# A search over the biaxial strain in the (0001) plane for the volume per atom of NiCl2 (R-3m)

The volume per atom of NiCl2 (R-3m) depends on the biaxial strain in the (0001) plane, and the task is to find the setting at which it equals 19.95 Å³ within 0.05 Å³. All calculations use rev-vdW-DF2 in VASP 6.6.1. Only the settings -2, -1, 0, +1 and +2 % are available for the runs.

At 0 %, the first run gives a value of 19.42 Å³. Stretching a crystal usually gives it more volume, as is known from physics. With the current value too low, this fixes the side on which the next setting lies, and +2 % was therefore run. Its result was 19.93 Å³. This is within the tolerance, and the search ends here after two runs.